Problem: find the biaxial strain in the (001) plane for which the calculated density of Y2ScInN4 (I-4m2) lies within 0.02 g/cm³ of 5.66 g/cm³. Method: PBE, in VASP. Only the following settings are available for runs: 0, +1.5, +3 and +4.5 %.

The run at 0 % comes first and gives 6.01 g/cm³. Because stretching a crystal usually lowers its density, a result that is too high points toward +1.5 %. Running at +1.5 %, we obtain 5.90 g/cm³.

The linear estimate from the last two runs is about +4.8 %. The nearest setting we can use is +4.5 %, and it yields 5.67 g/cm³. That is within the tolerance, and the search is complete.